# Identifying a crystal among crystals of space group P3m1 with a required shear modulus

Among 11 crystals of space group P3m1, a crystal with a shear modulus of 118.84 GPa, within 2.00 GPa, is sought. The candidates are calculated individually with PET-OMat-S+D3(BJ) in UPET 0.3.1.

The table below lists the mean nearest-neighbour distance of each candidate, taken from previous calculations.

| candidate | mean nearest-neighbour distance (Å) |
|---|---|
| GaAlN2 | 1.9099 |
| AlGa2In3Sb6 | 2.7181 |
| Be3HgSeS3 | 2.1536 |
| Al2GaSbAs2 | 2.4893 |
| Al3Ga5Te2Se3S3 | 2.4557 |
| AlGa2In3As6 | 2.5198 |
| HgPbSe2 | 2.7240 |
| AlGa2In3P6 | 2.4183 |
| Mg2TeS | 2.5227 |
| Al2GaP2N | 2.1521 |
| Hf2Se3S | 2.6250 |

For crystals of space group P3m1, previous results indicate that the shear modulus is mostly lower where the mean nearest-neighbour distance is larger. The choice of candidates is guided accordingly.

The first candidate is Mg2TeS, with a shear modulus of 12.64 GPa. Being too low, the last result points to a smaller mean nearest-neighbour distance. GaAlN2, with 1.9099 Å, is calculated next and gives 117.53 GPa. This is the crystal that was sought, and the search ends here.